For AlGaInP3 (P3m1), the aim is a band gap of 0.87 eV, within 0.01 eV, and the quantity to be varied is the biaxial strain in the (0001) plane. The calculations were carried out at the PBE level in FLEUR. The calculations start from structures that had been relaxed with PBEsol. Calculations are, however, available only at 0, +1, +2 and +3 %, so the answer must be drawn from these settings alone.

A first calculation at +1 % produces 1.07 eV. The value exceeds the target. Since one run alone does not reveal the direction of change, a further calculation is performed at 0 %, yielding 1.15 eV.

A linear estimate from the last two points places the target near +3.5 %, so the next run is at +3 %, the closest setting available. It gives 0.87 eV. The target of 0.87 eV is thereby met to within the tolerance, and the search stops here.